Here are 9 crystals that contain molybdenum. We want one whose Debye temperature comes to 408.40 K, within 10.00 K. Candidates are calculated one after another with SevenNet-l3i5 in SevenNet 0.13.0.

The following table shows the mean nearest-neighbour distance of each candidate. These values come from earlier calculations.

| candidate | mean nearest-neighbour distance (Å) |
|---|---|
| HfMoN2 (C2/m) | 2.20 |
| NbVMo (I4mm) | 2.69 |
| CrMo3N4 (P-3m1) | 2.15 |
| TaWMo2P4 (Pmm2) | 2.45 |
| TiMoCN (P4/mmm) | 2.14 |
| NiMo (P4/mmm) | 2.61 |
| MoTeBr (F-43m) | 2.72 |
| Cs2MoCl6 (Fm-3m) | 2.70 |
| W2MoSi4Ge2 (Imm2) | 2.65 |

Earlier results for crystals that contain molybdenum show a pattern. Those with a larger mean nearest-neighbour distance mostly have a lower Debye temperature. That helps steer the search. The first candidate is Cs2MoCl6. Its Debye temperature comes out at 117.63 K. This is below the target. A candidate with a smaller mean nearest-neighbour distance should help, and HfMoN2 has one, at 2.20 Å. Its result is 376.48 K. A straight line through the last two results puts the target at a mean nearest-neighbour distance of about 2.14 Å. Of the candidates left, TiMoCN comes nearest, at 2.14 Å. It gives 623.01 K. The last two results define a straight line. It reaches the target at a mean nearest-neighbour distance of roughly 2.19 Å. CrMo3N4, at 2.15 Å, is the nearest candidate left, and it gives 405.86 K. That makes this crystal the answer. It took four runs to find it.